Using CP2K 2026.2 with PBE, we determine the strain along [100] under uniaxial stress at which the band gap of HfO2 (P2_1/c) comes to 3.910 eV, allowing a tolerance of 0.007 eV. Runs are limited to -3, -1.5, 0, +1.5 and +3 %, and no intermediate settings are available.

Starting at 0 %, we obtain 3.978 eV.

As the result is too high and the direction of change is not yet known, a second calculation follows at −3 %. It yields 4.040 eV.

Drawing a straight line through the two most recent points gives about +3.3 % for the target. The closest setting we can use is +3 %, and it yields 3.907 eV.

The deviation from the target is now within the tolerance. In all, three runs were made.